Among 11 crystals of space group P6_3/mmc that contain germanium, the task is to find one with a formation energy of -0.3884 eV/atom, within 0.0300 eV/atom. Candidates were run with PET-MAD-S 1.6 in UPET, one by one.

Below are the candidates with their mean atomic mass, a property known in advance.

```
candidate  mean atomic mass (u)
Pd2Ge                     95.16
Ti2GeC                    45.09
Ti3AlGe2                  52.64
TaGe                     126.79
TiGe                      60.25
IrSiGe                    97.64
Ti3SiGe2                  52.82
PdIrGe                   123.76
PdGe                      89.53
IrRuGe                   121.97
Li9Ge4                    27.15
```

Earlier data on crystals of space group P6_3/mmc that contain germanium point the way here. Those with a higher mean atomic mass mostly show a higher formation energy. The first candidate is PdIrGe, whose formation energy comes out at -0.0686 eV/atom. Since the value is too high, the next candidate should have a lower mean atomic mass. That is IrSiGe, at 97.64 u, and it yields 0.5800 eV/atom. Here IrSiGe moved the result away from the target, against expectation from the rule of thumb. The mean atomic mass alone does not settle it, and we go on. Since the value is too high, the next candidate should have a lower mean atomic mass. That is Li9Ge4, at 27.15 u, and it yields -0.3761 eV/atom. This crystal is the one we were looking for, so the search stops here.